# Biaxial strain in the (001) plane as a means of setting the volume per atom of Zr2HfTi3N6 (C2/m)

This study seeks the biaxial strain in the (001) plane that brings the volume per atom of Zr2HfTi3N6 (C2/m) to 10.746 Å³, within 0.010 Å³, by means of PET-OMat-S calculations with UPET. Runs could be performed exclusively at -1.5, -1, -0.5 and 0 %, and no intermediate settings were considered.

At 0 %, the first result is 10.946 Å³. The value obtained so far is too high. Since stretching a crystal usually gives it more volume, the next run used -1 %, which gave 10.813 Å³.

From a linear estimate through the last two points, the target is expected near -1.50 %. We therefore run at -1.5 %, the closest available setting, and obtain 10.744 Å³. The value thus meets the target of 10.746 Å³ within the stated tolerance, and the search ends here after three runs.